For Co3Au3Sn2 (Amm2), the strain along [100] under uniaxial stress is varied until the volume per atom comes to 16.231 Å³ within 0.006 Å³. Runs use VASP with PBEsol. Only the settings -3, -2, -1 and 0 % are available for runs.

Starting at 0 %, the result is 16.149 Å³.

The first run used an end of the available range and gave a value below the target. Only settings on one side remain, so -2 % is run next. It gives 16.231 Å³.

The result lies within the tolerance of the target, and the search stops after two runs.